For ZrSi2O6 (C222), the lattice parameter c is to be brought to 5.9414 Å within 0.0060 Å by choosing the pressure. Runs use r2SCAN in the unnamed plane-wave code. The choice is restricted to 0, 2, 4 and 8 GPa.

Starting at 2 GPa, the value comes out at 5.9663 Å.

The value so far is too high. Since pressure usually shortens the lattice parameters, the next setting is 4 GPa, on the side this points to. It gives 5.9393 Å.

This is close enough, and the search ends.

Exactly 5.9414 Å would lie at roughly 3.84 GPa, by interpolation between runs.